Which biaxial strain in the (0001) plane gives SiSnC2 (P6_3mc) a density of 5.54 g/cm³, within 0.01 g/cm³, is the question here, and calculations with PBE in VASP 6.6.1 settle it. Only the settings -2.4, -1.6, -0.8 and 0 % enter the calculations, so the answer must come from among them.

The first run, at 0 %, gives 5.31 g/cm³. The search now has a value that is too low. Because stretching a crystal usually lowers its density, it turns to -1.6 %, and this run produces 5.46 g/cm³.

The two most recent runs define a straight line that meets the target at about -2.45 %. The run at -2.4 %, the nearest available setting, gives 5.54 g/cm³. This meets the target of 5.54 g/cm³ within the tolerance, so no further runs are needed.